Calculations with PBEsol in VASP were used to find at which pressure the birefringence of YAgO2 (P6_3/mmc) came to -0.1154, within 0.0030. Only the settings 0, 4, 8 and 16 GPa were open to calculation.

A first calculation at 0 GPa yielded -0.0846.

The value from the first run was too high, and that run had already used a setting at the limit of the range. This left settings on one side only. The run with 4 GPa gave -0.1005.

A straight line through the last two runs reached the target at about 7.7 GPa. The nearest available setting, 8 GPa, gave -0.1147.

This met the tolerance, and the search stopped after three runs.